Goal: find which of 10 crystals that contain indium has a band gap of 4.951 eV, within 0.200 eV. We calculate the band gap one candidate at a time with r2SCAN0 in the unnamed code. The crystal structures were relaxed beforehand with r2SCAN. Here is the mean atomic mass for every candidate, known before the search:

```
candidate           mean atomic mass (u)
InCuSe2 (I-42d)                    84.08
Ba3In2O6 (I4/mmm)                  67.06
ScInCdO4 (R3m)                     48.03
AlInBP3 (Cm)                       40.92
AlGa2InO6 (Cm)                     37.72
Al2In2SbAs3 (Amm2)                 78.77
Al2In2BiAs3 (Amm2)                 89.67
GaInCdO4 (R3m)                     51.56
In2Ge2O7 (C2/m)                    44.26
In5SbAsP3 (R3m)                    86.37
```

Among crystals that contain indium, a higher mean atomic mass mostly goes with a smaller band gap in earlier results. We use that to guide the choice.

Run 1 is Ba3In2O6, and the band gap comes out as 3.061 eV.

That falls short. Trying a lower mean atomic mass with AlInBP3 (40.92 u) gives 2.087 eV.

The result for AlInBP3 goes against the guide, so there is more at play than mean atomic mass. We keep going. To raise the value, a lower mean atomic mass was needed. AlGa2InO6, with a mean atomic mass of 37.72 u, came next and gave 4.840 eV.

That settles it: this is the crystal we were looking for.